# Setting the pressure to reach a chosen band gap in LaF3 (P6_3/mmc)

The task is to set the pressure so that the band gap of LaF3 (P6_3/mmc) is 6.24 eV, give or take 0.01 eV. We use PBEsol calculations in the unnamed plane-wave code. Only the following settings are possible for the runs: 0, 0.3, 0.7, 1.5, 3, 5, 7.5 and 10 GPa.

We begin with a run at 3 GPa. It gives 6.13 eV. The result is too low. One run is not enough to show the direction. So we also run at 0.7 GPa, which gives 6.05 eV. Fitting a straight line to the last two runs, we expect the target at about 6.16 GPa. We run at 5 GPa, as close as we can get. The result is 6.20 eV. The direction was right, but the step was too small. A run at 7.5 GPa, further along, gives 6.27 eV. The settings 5 GPa and 7.5 GPa are neighbours. The target of 6.24 eV lies between their results. Neither result is within the tolerance. The closest one is 7.5 GPa, with 6.27 eV. A straight line between the two results reaches the target at about 6.43 GPa.